Which of 13 crystals that contain germanium had a mean nearest-neighbour distance of 2.605 Å, within 0.030 Å? To find out, we calculated the mean nearest-neighbour distance of one candidate at a time, using PBEsol in GPAW 26.7.0. Before starting, we collected the known mean atomic mass of each candidate in a table.

```
candidate  structure  mean atomic mass (u)
MgRhGe3         I4mm                 69.02
Ga5GeSn2        P3m1                 82.33
Mo3Si4Ge2       Fmm2                 60.61
ZnGeAs2         Ama2                 71.96
Ru4GeSn3          R3                104.13
Al2GeSnO6         R3                 34.13
CuAuGe2       Pmn2_1                101.44
ZrGe3O8         P2/m                 36.43
GeSn3Se4         R3m                 93.08
PdPtGe2         P4mm                111.69
Zr3Cu4Ge2      P-62m                 74.79
TiNiGe          Pnma                 59.73
LuCdGe        P6_3mc                120.00
```

We used a trend seen in earlier results for crystals that contain germanium: those with a higher mean atomic mass mostly had a larger mean nearest-neighbour distance. This guided which candidate we picked.

The search started with MgRhGe3. The calculation gave 2.560 Å. We were below the target. Following the rule of thumb, we tried Zr3Cu4Ge2, whose mean atomic mass of 74.79 u is higher. The result was 2.523 Å. Here the rule of thumb failed: the result for Zr3Cu4Ge2 was further from the target than before. Other things besides the mean atomic mass played a part, so we went on. We were below the target. Following the rule of thumb, we tried Ga5GeSn2, whose mean atomic mass of 82.33 u is higher. The result was 2.623 Å. That was close enough, and we had found the crystal we were after.